The aim is to find which of 9 sheets that contain tin has a work function of 5.9 eV, within 0.1 eV. The work function is calculated for one candidate at a time with PBE in CP2K. The following values of the mean nearest-neighbour distance come from earlier calculations on the candidates.

```
candidate	mean nearest-neighbour distance (Å)
GeSnTe4	2.90
ZrHf3Sn4Se16	2.71
SnTe5	2.97
NbSnSe4	2.65
TaSnTe2S2	2.65
Nb2SnS6	2.53
WSnS4	2.45
MoSnS4	2.46
Nb2SnTe6	2.88
```

The candidates are sheets that contain tin. For such sheets that contain tin, earlier results link a larger mean nearest-neighbour distance with a smaller work function in most cases. The choice relies on this link.

The search starts with NbSnSe4, which gives 5.6 eV. Since the value is below the target, a crystal with a smaller mean nearest-neighbour distance is chosen next. This is Nb2SnS6 (2.53 Å), which gives 5.9 eV. The value falls inside the tolerance. This is the crystal the search was for.